# Screening crystals of space group P2/m by maximum zone-centre phonon frequency without LO shift

Which of 14 crystals of space group P2/m has a maximum zone-centre phonon frequency without LO shift of 282.6 cm⁻¹, within 3.0 cm⁻¹? We calculate the maximum zone-centre phonon frequency without LO shift for one candidate at a time, with EAM in LAMMPS.

The table below shows the mean nearest-neighbour distance for each candidate, taken from earlier calculations.

```
candidate	mean nearest-neighbour distance (Å)
FeNi2	2.44
ZrW2Mo	2.75
AlAgPt2Mo12	2.60
Fe3Co8Pd	2.51
Fe4Ni5Pt	2.49
Cu2AgPt	2.65
FeCoPd2	2.64
Co3Ni4Ag	2.51
Fe2Ni8PdPt	2.48
FeNiPdPt	2.60
TaMo7	2.73
W3Mo5	2.73
Ta7W	2.82
FeCo2Pd	2.59
```

We draw on earlier results for crystals of space group P2/m. In these, a larger mean nearest-neighbour distance mostly means a lower maximum zone-centre phonon frequency without LO shift. That steers the choice.

First we calculate Cu2AgPt. We get 249.2 cm⁻¹.

We need a higher value, so we move to a smaller mean nearest-neighbour distance. FeCo2Pd has 2.59 Å and gives 282.2 cm⁻¹.

That matches the target of 282.6 cm⁻¹, and we stop here after two runs.